Sought: a crystal among 10 crystals that contain hydrogen whose density is 4.15 g/cm³, within 0.10 g/cm³. The density is obtained with r2SCAN in VASP 6.6.1, for one candidate at a time. For all candidates, the mean atomic mass is known beforehand. The values are listed below.

| candidate | structure | mean atomic mass (u) |
|---|---|---|
| H5ClO2 | P2_1/c | 9.1 |
| GaH3O3 | R-3 | 17.2 |
| Ti4H3 | P-42m | 27.8 |
| H7ClO3 | Cc | 8.2 |
| TiH | P4_2/mmc | 24.4 |
| Ba2NaReH6 | Fm-3m | 49.0 |
| CsH | rock salt | 67.0 |
| CsH4F | P-43m | 26.0 |
| NaH | NiAs type | 12.0 |
| SrHI | P4/nmm | 71.8 |

The choice was guided by earlier results for crystals that contain hydrogen, in which the density is mostly higher where the mean atomic mass is higher. The first candidate is NaH, and its density comes out as 1.45 g/cm³. Since the value is too low, a candidate with a higher mean atomic mass is chosen. Ba2NaReH6 (49.0 u) gives 5.93 g/cm³. A straight line through the last two results puts the target at a mean atomic mass of about 34.3 u. Of the remaining candidates, Ti4H3 comes closest (27.8 u), and it gives 4.15 g/cm³. The target 4.15 g/cm³ is thereby met, so this crystal was taken as the one looked for.